## Screening crystals of space group P2/m that contain oxygen for a given density

The density of 11 crystals of space group P2/m that contain oxygen is calculated one candidate after another with PBE in the unnamed plane-wave code, until one is within 0.20 g/cm³ of 5.59 g/cm³. The mean atomic mass of each candidate is already known and is listed below.

| candidate | mean atomic mass (u) |
|---|---|
| SiGeSn2O8 | 39 |
| NbMo3O8 | 42 |
| AlCuSb4O12 | 43 |
| Ca3Cu2HgO6 | 45 |
| TiSi3O8 | 22 |
| Hf3GeO8 | 61 |
| ZrHf3O8 | 63 |
| LiCo2O4 | 27 |
| Pb4TeSeSO | 135 |
| Ti3GeO8 | 29 |
| Ti3VO8 | 27 |

Among crystals of space group P2/m that contain oxygen, a higher mean atomic mass has mostly gone together with a higher density in earlier results, and the choice was made accordingly.

The first calculation is for Ti3GeO8 and gives 4.56 g/cm³. The result is too low, so a crystal with a higher mean atomic mass is chosen next: Ca3Cu2HgO6, with 45 u. It gives 5.72 g/cm³. The result matches the target of 5.59 g/cm³, so this is the crystal sought. The search took two runs.